I want the share of N replaced by C that brings the lattice parameter b of Ta3NbN4O4 (Cm) to 3.9120 Å, within 0.0030 Å, and I find it through MACE-MPA-0 calculations in MACE. Runs are possible at 0, 8.33, 12.5 and 25 %, and at no settings outside this list.

The run at 25 % comes first and gives 3.8786 Å. Run one was made at the extreme setting and fell short of the target. With the remaining settings all on one side, 8.33 % came next. Its result was 3.9030 Å.

The straight line through the last two results crosses the target at about 2.2 %. At the nearest setting, 0 %, I get 3.9188 Å. Between the neighbouring settings 0 % and 8.33 % the result passes 3.9120 Å, but it lands within the tolerance at neither. The nearest result is 3.9188 Å, at 0 %. A straight-line estimate places the target at about 3.6 %.